This brief records a search for the strain along [100] under uniaxial stress that brings the band gap of SrHfTiPbO6 (Pmm2) to 2.829 eV, to within 0.004 eV, using r2SCAN as implemented in VASP 6.6.1. Prior to these calculations, all structures were relaxed using PBEsol. Calculations are available only at the following settings: -3.6, -2.4, -1.2 and 0 %.

Starting at 0 %, the value obtained is 2.840 eV. An extreme setting was used for the first run, and the resulting value exceeded the target. The remaining settings all lie on one side of it. Of these, −2.4 % came next and gave 2.776 eV. As −2.4 % and 0 % bracket the target, the search continues at −1.2 %, which lies between them. The value there is 2.829 eV. This meets the target within the tolerance. The search concludes after three runs.